# Lattice parameter a of MgZn4O5 (Cm) as a function of share of Zn replaced by Cd

For MgZn4O5 (Cm), the share of Zn replaced by Cd is varied until the lattice parameter a is within 0.0500 Å of 10.9299 Å. The runs use PBEsol in VASP. The available settings are limited to 0, 25, 50, 75 and 100 %.

The initial run is at 75 %. It gives 11.4928 Å.

A second run at 100 % is needed to establish the direction, since the first value is too high. It gives 11.6574 Å.

Since the last step moved the value away from the target, the next setting is 50 %, on the opposite side. The result is 11.2480 Å.

A straight line through the last two runs reaches the target at about 11 %. The nearest available setting is 0 %, which gives 10.6890 Å.

Fitting a straight line to the last two results puts the target near 22 %. The run is made at 25 %, the nearest available setting, giving 10.9167 Å.

This run is within the tolerance. No further settings are tried.